The question was which of 16 crystals that contain sodium has a formation energy of -0.349 eV/atom, within 0.080 eV/atom. We calculated the formation energy for one candidate at a time with PBE+D3(BJ) in CP2K.

The table below lists the mean nearest-neighbour distance of each candidate, taken from earlier calculations.

```
candidate             mean nearest-neighbour distance (Å)
Na2Bi2SeO3 (Imm2)                                    2.40
KNa2SbCl6 (P4/m)                                     2.77
Na3Bi (Fm-3m)                                        3.28
Na5CuSb2 (R-3m)                                      2.90
NaIn (Fd-3m)                                         3.16
KNaCl2 (R-3m)                                        2.92
Na4MgTe2Cl2 (I4/mmm)                                 2.76
NaBiS2 (R-3m)                                        2.85
KNa2AuO2 (I4mm)                                      2.21
CsKNa2 (P4/mmm)                                      4.15
NaMgAs (P4/nmm)                                      2.77
NaLiCl2 (R-3m)                                       2.63
NaH (rock salt)                                      2.36
NaS (P6_3/mmc)                                       2.51
Na2InSn (P6_3/mmc)                                   3.09
CsNa3 (P4/mmm)                                       3.70
```

For crystals that contain sodium, earlier results indicated that the formation energy is mostly higher where the mean nearest-neighbour distance is larger. The choice was guided by this.

1. The search began with KNa2AuO2. Its formation energy was -1.118 eV/atom.
2. Too low. The next candidate, KNa2SbCl6, had a larger mean nearest-neighbour distance of 2.77 Å and came out at -1.444 eV/atom.
3. For KNa2SbCl6, the value moved away from the target, which showed that the mean nearest-neighbour distance was not the only factor. We carried on with the search. Since the result was too low, we chose CsNa3, with a larger mean nearest-neighbour distance (3.70 Å). Its result was 0.057 eV/atom.
4. The last two results, on a straight line, pointed to a mean nearest-neighbour distance of about 3.45 Å. Among those left, Na3Bi (3.28 Å) was nearest. Its result was -0.378 eV/atom.

The result was within the tolerance, and the search ended with this crystal.